The aim is the strain along [010] under uniaxial stress giving ZrHfTi2O8 (Pm) a volume per atom of 18.56 Å³, within 0.02 Å³, found by PBEsol calculations in the unnamed code. Values exist only at -0.75, 0, +0.75 and +1.5 %, with no intermediate settings.

A first calculation at 0 % yields 18.35 Å³. With the current value too low, the search moves to +0.75 %, because stretching a crystal usually gives it more volume. This setting gives 18.46 Å³. A linear estimate places the target at about +1.43 %. The run at the nearest setting, +1.5 %, yields 18.56 Å³. The target of 18.56 Å³ is thus met within the tolerance.